**Identification of a crystal with a prescribed mean nearest-neighbour distance among crystals of four elements**

Among 8 crystals of four elements, a crystal with a mean nearest-neighbour distance of 2.255 Å within 0.060 Å is sought. The candidates are calculated one after another with rVV10 in the unnamed code. The following table gives the mean atomic mass of every candidate, which is known in advance.

<table>
<tr><th>candidate</th><th>structure</th><th>mean atomic mass (u)</th></tr>
<tr><td>SrPbPCl</td><td>Pmm2</td><td>90</td></tr>
<tr><td>H2C4SN</td><td>P2_1/c</td><td>12</td></tr>
<tr><td>HfVSe2S2</td><td>P3m1</td><td>75</td></tr>
<tr><td>H2C11OF4</td><td>P-1</td><td>13</td></tr>
<tr><td>SrPbPI</td><td>Pmm2</td><td>113</td></tr>
<tr><td>Re2Mo2SeS7</td><td>P3m1</td><td>72</td></tr>
<tr><td>BaPbPCl</td><td>Pmm2</td><td>103</td></tr>
<tr><td>ZnSi4PbN2</td><td>P-6m2</td><td>52</td></tr>
</table>

Among crystals of four elements, a higher mean atomic mass has been found in earlier results to go mostly with a larger mean nearest-neighbour distance, and the selection was guided accordingly.

A value of 2.977 Å is found for the first candidate, BaPbPCl.

To lower the result, a crystal with a lower mean atomic mass is selected: ZnSi4PbN2 (52 u). Its calculation yields 2.288 Å.

The target of 2.255 Å is reached within the tolerance, and the search was completed after two runs with this crystal.